Among 12 bismuth-doped crystals, I searched for one with a maximum gap near the Fermi level of 3.042 eV, within 0.100 eV. The calculations used PBEsol in the unnamed code, one candidate per run.

From earlier calculations we have the distance to the site's neighbours for each candidate:

<table>
<tr><th>candidate</th><th>crystal structure</th><th>defect</th><th>mean distance to neighbours (Å)</th></tr>
<tr><td>SiO2</td><td>P3_221</td><td>Bi-doped, cell of 27 atoms</td><td>2.098</td></tr>
<tr><td>MnCd3Te4</td><td>Pmm2</td><td>Bi-doped, cell of 32 atoms</td><td>2.801</td></tr>
<tr><td>Ge4Sn2Te3Se3</td><td>Cm</td><td>Bi-doped, cell of 36 atoms</td><td>3.057</td></tr>
<tr><td>Si4GeSnC4</td><td>I-4</td><td>Bi-doped, cell of 40 atoms</td><td>2.493</td></tr>
<tr><td>MoTe2</td><td>–</td><td>Bi-doped, sheet, cell of 36 atoms</td><td>2.862</td></tr>
<tr><td>Zn2CdHgSe2S2</td><td>Pm</td><td>Bi-doped, cell of 32 atoms</td><td>2.763</td></tr>
<tr><td>CdGeP2</td><td>I-42d</td><td>Bi-doped, cell of 40 atoms</td><td>2.661</td></tr>
<tr><td>MgSiO3</td><td>Cmcm</td><td>Bi-doped, cell of 30 atoms</td><td>2.294</td></tr>
<tr><td>ZnCdHgTe3</td><td>P3m1</td><td>Bi-doped, −2.4% biaxial strain in the (0001) plane, cell of 24 atoms</td><td>3.012</td></tr>
<tr><td>TiSiO4</td><td>C2</td><td>Bi-doped, cell of 36 atoms</td><td>2.105</td></tr>
<tr><td>GaP</td><td>zinc blende</td><td>Bi-doped, cell of 32 atoms</td><td>2.616</td></tr>
<tr><td>Si5Ge7</td><td>C2</td><td>Bi-doped, cell of 36 atoms</td><td>2.697</td></tr>
</table>

Earlier results for bismuth-doped crystals show that those with a larger distance to the site's neighbours mostly have a smaller maximum gap near the Fermi level. I used that to choose among the candidates.

1. The first candidate is Bi-doped Si4GeSnC4. Its maximum gap near the Fermi level comes out as 0.652 eV.
2. That is too low. So the next candidate has a smaller distance to the site's neighbours: Bi-doped SiO2, at 2.098 Å. It gives 4.256 eV.
3. A straight line through the last two points suggests a distance to the site's neighbours of about 2.231 Å. So I took Bi-doped MgSiO3, at 2.294 Å, the closest remaining match. That gives 2.609 eV.
4. The value is too low. Next came Bi-doped TiSiO4, with a smaller distance to the site's neighbours of 2.105 Å. That gives 2.975 eV.

That settles it, after four runs in total.